Goal: find the biaxial strain in the (0001) plane at which the volume per atom of WSe2 (P6_3/mmc) reaches 20.87 Å³, within 0.04 Å³. Calculations with rev-vdW-DF2 in VASP answer this. Runs are possible only at -0.75, 0, +0.75 and +1.5 %.

The first run, at 0 %, gives 20.61 Å³. Stretching a crystal usually gives it more volume. With the current value too low, that points to +0.75 %, which gives 20.85 Å³. Target reached within the tolerance after two runs, so no further runs are needed.